# Which of the crystals that contain oxygen reaches the wanted band gap

The aim here is to find which of 9 crystals that contain oxygen has a band gap of 1.2 eV within 0.1 eV, calculating the band gap with HSE06@PBE in GPAW 26.7.0 for one candidate at a time. Each structure entered these calculations after a prior relaxation with rev-vdW-DF2.

The mean atomic mass, already known for each candidate, is listed in the following table.

```
candidate   structure  mean atomic mass (u)
Tl6SbPO6           Cm                105.36
MgSi2GeO6          R3                 24.91
MgGe2Sn3O6       P4mm                 51.81
Mg2GeSnO4          Cm                 37.99
MgSn2O3          P4mm                 51.62
ZnPtO2         P4/nmm                 73.11
ZnO          P4_2/mnm                 40.69
ZnGeO2         P4/nmm                 42.50
MgGe2SnO4          Cm                 44.03
```

Since earlier results for crystals that contain oxygen mostly pair a higher mean atomic mass with a smaller band gap, candidates were chosen with this in mind.

MgGe2Sn3O6 is taken first, and its band gap comes to 2.0 eV. The value is too high, which points to a crystal with a higher mean atomic mass, and ZnPtO2, whose mean atomic mass is 73.11 u, yields 2.1 eV. The value for ZnPtO2 runs counter to the rule of thumb and moves away from the target, so the mean atomic mass alone does not settle the matter, and the search continues. Being too high, the result leads to Tl6SbPO6, a candidate with a higher mean atomic mass of 105.36 u. Its calculation gives 1.2 eV. The value is close enough to 1.2 eV to identify this crystal as the one sought, after three runs.